### Screening crystals of space group P-4m2 for a given minimum direct gap

Question: which of 12 crystals of space group P-4m2 reaches a minimum direct gap of 2.36 eV, within 0.06 eV? I compute candidates one by one using PBEsol in the unnamed code. I start from the volumes per atom of the candidates, which earlier calculations provide:

```
candidate   volume per atom (Å³)
Al2AsP                     21.61
NbInO4                     11.15
Zn4Te3Se                   26.46
Ga2AsP                     21.33
MgZnS2                     20.82
Ba2CdSe2F2                 24.21
Sr2CdSe2F2                 21.66
Ga3AsP2                    20.92
HfSnO4                     11.25
HfTiO4                     10.32
Al2SbP                     24.48
Ca2CdSe2F2                 19.47
```

Guide for the choice: in earlier results for crystals of space group P-4m2, crystals with a larger volume per atom have mostly had a smaller minimum direct gap.

1. My first run is for HfTiO4. The minimum direct gap is 2.43 eV.
2. Above the target, so the next candidate should have a larger volume per atom. NbInO4, at 11.15 Å³, gives 2.34 eV.

This crystal meets the target, which ends the search after two runs.